My target is a density of 7.353 g/cm³ for Nb2AsP (Pc), with a tolerance of 0.004 g/cm³. I vary the strain along [001] under uniaxial stress and calculate each setting with PBEsol in the unnamed plane-wave code. Runs are possible only at -0.75, 0, +0.75 and +1.5 %, so the answer has to come from these settings.

My first calculation was at 0 %. The result is 7.405 g/cm³. The value so far was too high. Since stretching a crystal usually lowers its density, I moved to +0.75 %, on the side this points to, and obtained 7.377 g/cm³. A straight line through the last two runs reaches the target at about +1.39 %. The nearest available setting is +1.5 %, which gives 7.351 g/cm³. This meets the target within the tolerance, so I concluded the search after three runs.

Below is the full list of my runs up to this point, given in the order I ran them.

```
strain (%),density (g/cm³)
0,7.405
0.75,7.377
1.5,7.351
```